Finding the thickness of a film with (111) faces at which Mg2Sn (antifluorite) has the desired ionisation energy

This search concerns Mg2Sn (antifluorite): which thickness of a film with (111) faces brings its ionisation energy to 3.45 eV, within 0.02 eV? Each run is a calculation with r2SCAN in VASP 6.6.1. Calculations are possible at 3.9, 7.8, 11.7 and 15.6 Å and at no other settings.

A first run is made at 3.9 Å. It gives 3.80 eV. Since the first run was made at an extreme setting and returned a value that was too high, the search can continue in one direction only. The next run used 7.8 Å and gave 3.58 eV. The direction was correct but the distance insufficient, so 11.7 Å is tried next. It yields 3.45 eV. Since this is within the tolerance, the search is closed, having taken three runs in total.